The question is at which biaxial strain in the (001) plane the strain normal to the plane of TiZnCdSe4 (I-4) reaches 3.7 %, within 0.4 %. I approached it with PBEsol calculations in VASP. Calculations can only be run at the following settings: -3, -1.5, +1.5 and +3 %.

At −1.5 %, the calculation gives 1.9 %. Because a crystal that is stretched in a plane usually gets thinner across it, and the current value is too low, the appropriate next step is −3 %. The run there gives 3.9 %.

This agrees with 3.7 % within the tolerance, so no further runs are needed. Exactly 3.7 % would be expected at about −2.85 %, by interpolation between the runs.